# On the biaxial strain in the (11-20) plane required for a prescribed density of HgSe (P3_221)

We determine the biaxial strain in the (11-20) plane at which the density of HgSe (P3_221) reaches 8.674 g/cm³ to within 0.020 g/cm³, using MACE-MPA-0+D3(BJ) calculations performed with MACE 0.3.16. The available runs are restricted to settings of -1.5, 0, +1.5 and +3 %.

An initial calculation at 0 % yields 8.820 g/cm³.

The value obtained so far is too high. Since stretching a crystal usually lowers its density, the next run used +3 %, which gave 8.511 g/cm³.

From a linear estimate through the last two points, the target is expected near +1.4 %. We therefore run at +1.5 %, the closest available setting, and obtain 8.671 g/cm³.

The result agrees with the target of 8.674 g/cm³ within the tolerance, which concludes the search.